Calculations with PBE0 in Quantum ESPRESSO were used to establish at which biaxial strain in the (001) plane the band gap of RbBr (rock salt) comes to 6.12 eV, with a tolerance of 0.01 eV. These calculations start from structures relaxed with a different method, PBEsol. Of all conceivable settings, runs are possible only at -1.6, -0.8, 0, +0.8 and +1.6 %.

An initial calculation at 0 % resulted in 6.17 eV.

The value exceeds the target, and with a single point the direction of change is unknown. A second calculation at +1.6 % gave 6.08 eV.

A straight line through the last two runs reaches the target at about +0.89 %. The nearest available setting, +0.8 %, gave 6.13 eV.

With this result inside the tolerance, the search was concluded after three runs.

The sequence of runs is reproduced in the table that follows.

\begin{tabular}{lr}
\hline
strain (\%) & band gap (eV) \\
\hline
0 & 6.17 \\
1.6 & 6.08 \\
0.8 & 6.13 \\
\hline
\end{tabular}